# The density of crystals of space group P6_3mc: finding a match to a target

With PET-MAD-S 1.6 in UPET, the density of 11 crystals of space group P6_3mc is calculated in turn to find one within 0.20 g/cm³ of 16.23 g/cm³. The mean atomic mass of each candidate is already known:

```
candidate	mean atomic mass (u)
TiTaC2	63
ZrHfRe4	169
SiPbC2	65
SrIn2SbP	94
AlB2N3	15
Mg3ZnTe4	81
Ga3As2P	65
VSiC2	26
CuCSN	30
SiGe	50
CdTe	120
```

For crystals of space group P6_3mc, earlier results link a higher mean atomic mass to a higher density in most cases, which guides the choice of candidate.

First comes CdTe, which gives 5.66 g/cm³. That is too low, so a crystal with a higher mean atomic mass comes next: ZrHfRe4, with 169 u. It gives 16.28 g/cm³. This is the crystal that was looked for, and the search ends.